Using PBE in the unnamed plane-wave code, I searched for the biaxial strain in the (010) plane at which the density of states near the Fermi level of Mn5FeSn2 (Amm2) equals 0.907 states/eV per atom, within a tolerance of 0.005 states/eV per atom. The calculations can only be carried out at -2.4, -1.2, 0, +1.2 and +2.4 %, so the answer is limited to these settings.

I began at 0 %, which gave 0.842 states/eV per atom. This value is too low. As one run does not show which way to go, I tried +2.4 % next, which gave 0.907 states/eV per atom. As this is within the tolerance, no further runs were needed. The search took two runs in total.